**Which of the crystals with the zinc-blende structure has the wanted band gap**

Which of 12 crystals with the zinc-blende structure has a band gap of 4.95 eV, within 0.08 eV? The band gap is calculated with MS2 in GPAW, one candidate at a time.

Below is the formation energy for each candidate, as found in earlier calculations.

```
candidate  formation energy (eV/atom)
BP                            -0.5334
BN                            -1.2967
GaAs                          -0.3423
AlSb                          -0.2377
BAs                           -0.1223
PdTe                          -0.1224
AlAs                          -0.5971
LiO                           -0.5987
CuBr                          -0.1603
GaP                           -0.4105
InP                           -0.2458
InN                            0.0655
```

For crystals with the zinc-blende structure, earlier results link a higher formation energy to a smaller band gap in most cases, which helps pick the next candidate.

InP comes first. Its band gap is 1.03 eV. Below the target. BN has a lower formation energy, -1.2967 eV/atom, and gives 4.96 eV. This is the crystal that was looked for, so the search ends.